This section finds the biaxial strain in the (0001) plane at which TiSiC2 (P3m1) has a maximum zone-centre phonon frequency without LO shift of 828.4 cm⁻¹, within 1.0 cm⁻¹. The runs use r2SCAN in the unnamed code. Values can be obtained at -1, 0, +1 and +2 %, but not in between.

Starting at 0 %, the value is 842.1 cm⁻¹. This is above the target. A second run, at +1 %, is needed to find the direction. It gives 834.8 cm⁻¹. A linear estimate from the last two runs puts the target near +1.9 %. The closest available setting is +2 %, which gives 828.4 cm⁻¹. This is within the tolerance. The search ends here.

Every run described so far appears in the table below, in the order in which it was done.

```
strain (%)	max. phonon at Γ, no LO shift (cm⁻¹)
0	842.1
1	834.8
2	828.4
```